### Picking a crystal by substitution energy from arsenic-doped crystals that contain silicon

Aim: find which of 9 arsenic-doped crystals that contain silicon reaches a substitution energy of 0.771 eV, give or take 0.020 eV. Method PBEsol, program VASP, one crystal at a time. Earlier calculations give the following change in volume per atom for the candidates:

\begin{tabular}{lrrr}
\hline
candidate & crystal structure & defect & change in volume (\%) \\
\hline
Li2MgSi & P-43m & As-doped, cell of 32 atoms & 0.59 \\
CoNi3Si2 & Pmc2\_1 & As-doped, cell of 24 atoms & 1.31 \\
Si3GeC2 & I-4m2 & As-doped, cell of 30 atoms & 0.75 \\
HfTi3Si8 & Amm2 & As-doped, cell of 36 atoms & 0.64 \\
SiSn & zinc blende & As-doped, cell of 32 atoms & -0.70 \\
CoCuSi4 & R-3m & As-doped, +4.5\% biaxial strain in the (0001) plane, cell of 24 atoms & 0.46 \\
Ni2MoSi3 & R3m & As-doped, cell of 24 atoms & 1.29 \\
TiSi2 & Cmcm & As-doped, cell of 30 atoms & 0.71 \\
CoPdSi & P-62m & As-doped, cell of 27 atoms & 0.77 \\
\hline
\end{tabular}

I go by a trend from earlier results for arsenic-doped crystals that contain silicon: the ones with a larger change in volume per atom mostly also have a higher substitution energy.

1. Run 1 is As-doped TiSi2, giving 0.590 eV.
2. Since the value is too low, I pick As-doped CoPdSi, whose change in volume per atom is larger at 0.77 %. Result: 0.781 eV.

This is the crystal I was looking for, and the search ends after two runs.